## Steering Mg3CdS4 (P-43m) towards a target minimum direct gap through the biaxial strain in the (111) plane

Calculations with PBEsol, run in VASP, are used to find the biaxial strain in the (111) plane that brings the minimum direct gap of Mg3CdS4 (P-43m) to 2.584 eV, allowing 0.006 eV either way. The calculations can only be run at a fixed set of settings, however: -4.5, -3, -1.5 and 0 %.

At 0 %, the starting point, the result is 2.619 eV. The search began at an extreme setting, and the result came out too high. That leaves settings on one side only. Trying -1.5 % next gives 2.618 eV. The last step went the right way but not far enough, so the next run is at -4.5 %, further on. It gives 2.503 eV. A linear estimate from the last two runs points to roughly -2.4 %, so the next run is at -3 %, the nearest available, giving 2.580 eV. Close enough to the target of 2.584 eV, that result ends the search.